Which of the crystals of space group Cm has the wanted density

This entry records a search among 12 crystals of space group Cm for a density of 4.996 g/cm³, within 0.300 g/cm³. I run PBEsol in VASP for one candidate at a time. I already have the mean atomic mass for all candidates, as follows.

| candidate | mean atomic mass (u) |
|---|---|
| Ta3Nb3C2N4 | 75 |
| GaBSbN3 | 41 |
| CoNiPd2 | 83 |
| Nb3WC2 | 81 |
| Mg2ZnAl3Sb3Te3 | 79 |
| CoPt6IrSi8 | 103 |
| Al2Ga9InN12 | 40 |
| Si2Sn | 58 |
| Co2NiPt5Si8 | 86 |
| Li3AlGa2S5O | 30 |
| Mg4ZnCdO6 | 31 |
| ZrHfSnPb3O9 | 77 |

I rely on a trend seen in earlier results for crystals of space group Cm: those with a higher mean atomic mass mostly have a higher density. I start with Mg2ZnAl3Sb3Te3, which gives 4.295 g/cm³. The value falls short, so the next candidate is CoNiPd2, with the higher mean atomic mass of 83 u. I get 10.860 g/cm³. Too high, so I move to a lower mean atomic mass and pick Nb3WC2 (81 u). The result is 10.066 g/cm³. After three runs, I have not found a suitable crystal. The results and the search rule place the wanted mean atomic mass between 79 u and 81 u, and no remaining candidate lies there. Mg2ZnAl3Sb3Te3 came closest, with 4.295 g/cm³.